## Selection by maximum zone-centre phonon frequency without LO shift among crystals that contain oxygen

Among 10 crystals that contain oxygen, one with a maximum zone-centre phonon frequency without LO shift of 937.3 cm⁻¹, within 30.0 cm⁻¹, is sought. The maximum zone-centre phonon frequency without LO shift is calculated for one candidate at a time at the PBEsol level with the unnamed plane-wave code. For each candidate, the mean nearest-neighbour distance obtained in earlier calculations is summarised in the table below.

```
candidate    structure  mean nearest-neighbour distance (Å)
Lu4O             Pm-3m                               2.5558
AlGaCO             R3m                               1.9299
SnCO4             C2/m                               1.5163
Ag2SO4            Fddd                               1.7202
Ba2Ca3As2O2     I4/mmm                               2.6789
Ca2LaNbO6        Fm-3m                               2.2083
Nb2O5             Pbam                               1.8472
InCuO2             R3m                               2.0487
WSiGe2O8          Cmm2                               1.8524
Mg3ZrHf2O9      P4/mmm                               2.1924
```

Among crystals that contain oxygen, a lower maximum zone-centre phonon frequency without LO shift has mostly been found together with a larger mean nearest-neighbour distance in earlier work. The selection is guided accordingly.

Lu4O is calculated first and gives 293.7 cm⁻¹.

Since this result is too low, a crystal with a smaller mean nearest-neighbour distance is selected next: Ag2SO4, with 1.7202 Å, which gives 1052.8 cm⁻¹.

Taking a straight line through the preceding two results, a mean nearest-neighbour distance near 1.8473 Å is predicted. Among the remaining crystals, Nb2O5 (1.8472 Å) is nearest and yields 984.6 cm⁻¹.

A straight line through the last two results places the target at a mean nearest-neighbour distance of about 1.9353 Å. Of the remaining candidates, AlGaCO (1.9299 Å) lies closest and gives 695.7 cm⁻¹.

A linear estimate from the last two results puts the target near a mean nearest-neighbour distance of 1.8607 Å. The nearest remaining candidate, WSiGe2O8, with 1.8524 Å, yields 819.3 cm⁻¹.

The wanted crystal could not be located among the candidates examined. It is inferred from the results and the governing rule that its mean nearest-neighbour distance lies between 1.8472 Å and 1.8524 Å, a range in which no untried candidate is found. Across the five runs performed, the closest value, 984.6 cm⁻¹, was computed for Nb2O5.